**Mg2ZnO3 (I4/mmm): search over biaxial strain in the (001) plane for a target volume per atom**

I want to find the biaxial strain in the (001) plane at which the volume per atom of Mg2ZnO3 (I4/mmm) reaches 9.728 Å³, within 0.010 Å³, using PBE calculations in Quantum ESPRESSO 7.5. The settings open to me are -0.75, 0, +0.75 and +1.5 %, and nothing else.

Starting at 0 %, I get 9.811 Å³.

Result is too high. From physics, stretching a crystal usually gives it more volume. Next I ran -0.75 %, and it gave 9.728 Å³. This is within tolerance, so the search ends after two runs.